## Finding a crystal with a target density among crystals of space group P6_3/mmc

Among 14 crystals of space group P6_3/mmc, we look for a density of 6.544 g/cm³ within 0.800 g/cm³, calculating one candidate after another with BLYP in VASP. The following table gives the known mean atomic mass for all candidates.

```
candidate  mean atomic mass (u)
Pb                        207.2
Te                        127.6
K                          39.1
Fe                         55.8
Li                          6.9
Mn                         54.9
Re                        186.2
B                          10.8
Ir                        192.2
Cr                         52.0
Y                          88.9
W                         183.8
Sc                         45.0
Na                         23.0
```

For crystals of space group P6_3/mmc, earlier results link a higher mean atomic mass to a higher density in most cases. Candidates are picked with this in mind. The first result, for Sc, is 2.977 g/cm³. The result falls short of the target. We move to a higher mean atomic mass and take Fe (55.8 u), which yields 8.683 g/cm³. This is too high, so the next candidate has a lower mean atomic mass: Cr, with 52.0 u. It gives 7.012 g/cm³. With this, the crystal that was looked for is found.